The aim is to find, among 8 crystals that contain zinc, one with a maximum zone-centre phonon frequency without LO shift of 217.35 cm⁻¹, to within 9.00 cm⁻¹. The maximum zone-centre phonon frequency without LO shift is calculated with PBEsol in VASP, one candidate at a time. The volume per atom of each candidate, from earlier calculations, is listed below.

| candidate | volume per atom (Å³) |
|---|---|
| ZnGa2Te4 (I-4) | 29.589 |
| LiZn2Ru (Heusler) | 13.073 |
| CsZn4P3 (P4/mmm) | 20.688 |
| ZnCuP (half-Heusler) | 14.597 |
| ZnSnSe2 (P-4m2) | 28.780 |
| Zn3CdTe4 (P3m1) | 29.456 |
| ZnCd (CsCl type) | 18.000 |
| MgSc4ZnO8 (F-43m) | 11.845 |

In crystals that contain zinc, as earlier results show, a lower maximum zone-centre phonon frequency without LO shift mostly accompanies a larger volume per atom. The search uses this as a guide.

The first candidate is LiZn2Ru, with a maximum zone-centre phonon frequency without LO shift of 411.88 cm⁻¹. Above target. Next is ZnCd, whose volume per atom is larger, at 18.000 Å³. It returns 121.87 cm⁻¹. The straight line through the two latest results meets the target at a volume per atom near 16.378 Å³. The next candidate, ZnCuP (14.597 Å³), returns 222.53 cm⁻¹. The search ends with this crystal, which meets the target after three runs.